Using PET-MAD-S 1.6 in UPET, I search for the biaxial strain in the (001) plane at which the volume per atom of W5Mo2 (I4/mmm) equals 15.67 Å³, within 0.03 Å³. I can only run the calculation at the following settings: -1.2, 0, +1.2 and +2.4 %.

My first run is at 0 %. The result is 15.91 Å³.

My result is too high at this point. Since stretching a crystal usually gives it more volume, the next setting should be −1.2 %. It gives 15.68 Å³.

The result is close enough to the target, so I end the search after two runs.